The aim is to find the biaxial strain in the (001) plane at which Ta3VO8 (P2/m) has a density of 8.385 g/cm³, within 0.010 g/cm³. Each run is a PBE calculation in VASP 6.6.1. Only -2, -1, 0, +1 and +2 % are possible as settings for the runs.

A first run at -1 % gives 8.584 g/cm³.

The current result is too high, and stretching a crystal usually lowers its density. The search therefore continues with +1 %, which gives 8.449 g/cm³.

A straight line through the last two points crosses the target at about +1.9 %. Of the available settings, +2 % is nearest. It gives 8.387 g/cm³.

That lies within the tolerance around the target of 8.385 g/cm³. The search stops here.